Goal: a band gap of 3.48 eV for NiSb2O6 (P-31m), within 0.01 eV, by choice of pressure. The runs are done with HSE06 in VASP. These calculations start from structures relaxed with r2SCAN. The calculations can be set up for the following settings and no others: 0, 1.5, 3, 4.5 and 6 GPa.

The first run, at 4.5 GPa, gives 3.50 eV. Since the value is too high and the direction is unknown, we try 6 GPa. This gives 3.52 eV. The last two runs define a line that meets the target near 3.0 GPa. Running at 3 GPa, the nearest setting, gives 3.48 eV. This falls within the tolerance. The search is complete after three runs.